**Searching for a wanted bulk modulus across crystals that contain nitrogen**

Our goal is a crystal with a bulk modulus of 232 GPa, within 7 GPa, chosen from 13 crystals that contain nitrogen. The calculations use SevenNet-0 in SevenNet, and we run them for one candidate at a time. The following table gives one value per candidate: its formation energy, as found in earlier calculations.

```
candidate     structure  formation energy (eV/atom)
ScGa2InN4         P-42m                      -0.607
Hf3Ta2WN6           P-6                      -1.083
Sc3GaInN5            Cm                      -1.140
Y3InPN3          P4/mmm                      -0.977
HfN             WC type                      -1.492
HfV3CN3            P4mm                      -1.042
In4N3F3              C2                      -0.829
AlBSbN             P3m1                      -0.250
Zr2TeN           P4/mmm                      -0.335
Hf2Ti2NbC3N2       Imm2                      -1.237
Zr4NbN5            Immm                      -1.564
ZrSi3Ge2N8           C2                      -0.684
ZrHfN2               C2                      -1.753
```

Earlier results for crystals that contain nitrogen show that those with a higher formation energy mostly have a lower bulk modulus. We can use this to guide our choice among the candidates. We start with Hf2Ti2NbC3N2, whose bulk modulus comes out as 276 GPa. Since the value exceeds the target, the next candidate should have a higher formation energy. The calculation for Y3InPN3, whose formation energy is -0.977 eV/atom, gives 114 GPa. A linear estimate from the last two results suggests a formation energy of about -1.166 eV/atom. Among the crystals still left, Sc3GaInN5 is nearest, at -1.140 eV/atom. Its result is 196 GPa. Here the search stops without a result. If we follow the rule that guided it and look at the values gathered so far, the formation energy we are after should be between -1.237 eV/atom and -1.140 eV/atom. No untried candidate sits inside those bounds. Of all the crystals we computed in three runs, Sc3GaInN5 came closest, with a value of 196 GPa.